## The mean nearest-neighbour distance of crystals of three elements: a targeted search

Which of 9 crystals of three elements has a mean nearest-neighbour distance of 2.36 Å, within 0.02 Å? The mean nearest-neighbour distance was calculated for one candidate at a time with r2SCAN in the unnamed plane-wave code.

The table below lists the mean atomic mass of each candidate, which is already known.

| candidate | mean atomic mass (u) |
|---|---|
| TiW5N6 (P-31m) | 87.59 |
| Al2RhIr (P3m1) | 87.27 |
| Ga2TeS2 (I4_1md) | 66.23 |
| Ni8Si5Ge3 (Pm) | 51.74 |
| Zn2InN (R-3m) | 64.90 |
| ScTl3C3 (P6_3/mmc) | 99.16 |
| SiPN3 (Amm2) | 20.22 |
| AlRu3W2 (P4/mmm) | 116.31 |
| TiNbGe (P-62m) | 71.13 |

Earlier results for crystals of three elements show that those with a higher mean atomic mass mostly have a larger mean nearest-neighbour distance. This tendency guides the choice of the next candidate.

1. For Ni8Si5Ge3, the first candidate, the calculated mean nearest-neighbour distance is 2.29 Å.
2. As the result falls short of the target, the search moves to a higher mean atomic mass. The next candidate, Ga2TeS2 (66.23 u), yields 2.35 Å.

The result falls within the tolerance, so this crystal is the one that was looked for, and the search ends after two runs.